This protocol describes a search for the biaxial strain in the (001) plane at which the mean nearest-neighbour distance of Ga2AsP (P-4m2) equals 2.3583 Å within 0.0020 Å. All runs use PBE+D3(BJ) in CP2K 2026.2. Keep in mind that calculations are possible at -4.5, -3, -1.5 and 0 % and at no other settings.

The first run, at 0 %, gives 2.3985 Å. Known from physics: stretching a crystal usually moves its atoms apart. With the current value too high, the search moves to -3 % and obtains 2.3711 Å.

A straight line through the two latest points gives about -4.4 %. We run the nearest available setting, -4.5 %, and get 2.3579 Å. Since this value is within the tolerance, we stop here, after three runs.